The question is which of 10 crystals that contain gallium has a band gap of 4.9 eV, to within 0.1 eV. To answer it, we calculate the band gap candidate by candidate, using LDA (VWN) in FLEUR. The crystal structures themselves come from an earlier relaxation with PBE, a separate method. Here is the mean atomic mass of each candidate, which is already known:

<table>
<tr><th>candidate</th><th>mean atomic mass (u)</th></tr>
<tr><td>Sc2GaInN4 (Fmmm)</td><td>41.3</td></tr>
<tr><td>ScAlGaBiO6 (R3)</td><td>44.7</td></tr>
<tr><td>GaP (P4/mmm)</td><td>50.3</td></tr>
<tr><td>GaAlN2 (R3m)</td><td>31.2</td></tr>
<tr><td>GaAlAs2 (P3m1)</td><td>61.6</td></tr>
<tr><td>Li3Al2GaO6 (C2/m)</td><td>20.0</td></tr>
<tr><td>GaFe2B2 (Cmmm)</td><td>40.6</td></tr>
<tr><td>GaSb (zinc blende)</td><td>95.7</td></tr>
<tr><td>Ga3AsN2 (I-4m2)</td><td>52.0</td></tr>
<tr><td>NaGaSeS (P3m1)</td><td>50.9</td></tr>
</table>

To choose well, we use what earlier results show for crystals that contain gallium, namely that a higher mean atomic mass mostly comes with a smaller band gap. We begin with Sc2GaInN4, and the result is 1.4 eV. Since the result is too low, the next candidate should have a lower mean atomic mass. We take Li3Al2GaO6 (20.0 u) and get 4.9 eV. This crystal matches the target of 4.9 eV, so we are done after two runs.